The task is to find, among 8 crystals that contain rhodium, a crystal whose mean nearest-neighbour distance is 2.634 Å, with a tolerance of 0.020 Å. Each candidate is calculated in turn using PET-OMAD-S in UPET.

As a guide, the table below shows the mean atomic mass of each candidate, known beforehand.

| candidate | structure | mean atomic mass (u) |
|---|---|---|
| RhS2 | Pa-3 | 56 |
| VRh6Sb | P4/mmm | 99 |
| TaCo2Rh | P4/mmm | 100 |
| Rh4Ru3 | C2/m | 102 |
| LiAuRh2Pb8 | P422 | 172 |
| LiRhPb4 | I422 | 156 |
| Cu2Rh | P-3m1 | 77 |
| Rh3Ir | Cu3Au type | 125 |

Within crystals that contain rhodium, earlier calculations suggest that a higher mean atomic mass usually comes with a larger mean nearest-neighbour distance. That tendency guides which candidate is tried next.

For the first candidate, LiRhPb4, the mean nearest-neighbour distance comes out at 2.912 Å.

Since the value exceeds the target, the next candidate should have a lower mean atomic mass. This is Rh4Ru3, at 102 u, which yields 2.643 Å.

This crystal is therefore the one we were looking for, and no further candidates need checking.